The question was which of 15 crystals of two elements has an effective electron mass of 0.531 mₑ, to within 0.060 mₑ. I calculated the effective electron mass for one candidate at a time with GLLB-SC in GPAW 26.7.0. These calculations start from structures relaxed earlier with HSE06+D3. Earlier calculations already give us the band gap for every candidate, listed here:

```json
[
  {"candidate": "Se2C (rutile)", "band gap (eV)": 3.738},
  {"candidate": "SnSe2 (P6_3mc)", "band gap (eV)": 1.285},
  {"candidate": "HfSe2 (CdI2 type)", "band gap (eV)": 1.176},
  {"candidate": "PtS2 (CdI2 type)", "band gap (eV)": 1.048},
  {"candidate": "Te2C (P4_2/mnm)", "band gap (eV)": 1.740},
  {"candidate": "SnS2 (CdI2 type)", "band gap (eV)": 2.880},
  {"candidate": "SnO (Cmce)", "band gap (eV)": 2.635},
  {"candidate": "CO2 (P4_2/mnm)", "band gap (eV)": 11.313},
  {"candidate": "GaSe (P-6m2)", "band gap (eV)": 1.835},
  {"candidate": "MoS2 (P6_3/mmc)", "band gap (eV)": 1.524},
  {"candidate": "As2Se3 (C2/m)", "band gap (eV)": 1.115},
  {"candidate": "CS2 (P4_2/mnm)", "band gap (eV)": 4.776},
  {"candidate": "CO2 (rutile)", "band gap (eV)": 11.299},
  {"candidate": "Se2C (P4_2/mnm)", "band gap (eV)": 3.740},
  {"candidate": "SO2 (Aea2)", "band gap (eV)": 4.787}
]
```

Within crystals of two elements, earlier results point to a larger effective electron mass for those with a larger band gap in most cases, so I used that as a guide.

The search began with SnO, giving 0.342 mₑ.

With the result too low, I turned to Se2C (rutile), which has a larger band gap (3.738 eV), and obtained 1.398 mₑ.

Fitting a straight line to the last two results gives a band gap of 2.832 eV or so for the target. Among the rest, SnS2 is closest at 2.880 eV, and its value came to 0.491 mₑ.

This crystal fits the target, so no further candidates needed checking.